We search for the pressure at which the maximum zone-centre phonon frequency without LO shift of Cs2LiLaCl6 (Fm-3m) reaches 282.66 cm⁻¹ within 3.00 cm⁻¹, computing each run with PBE in Quantum ESPRESSO. We restrict the calculations to the settings 0, 1, 2, 3 and 4 GPa, since the setup admits no others.

The first run, at 1 GPa, gives 274.22 cm⁻¹.

We are below the target and do not yet know the direction, so we probe 2 GPa. The result is 287.70 cm⁻¹. No setting meets the tolerance. The results for 1 GPa and 2 GPa, which are neighbours, bracket the target of 282.66 cm⁻¹. We report 2 GPa, with 287.70 cm⁻¹, as the closest, and linear interpolation places the target near 1.6 GPa.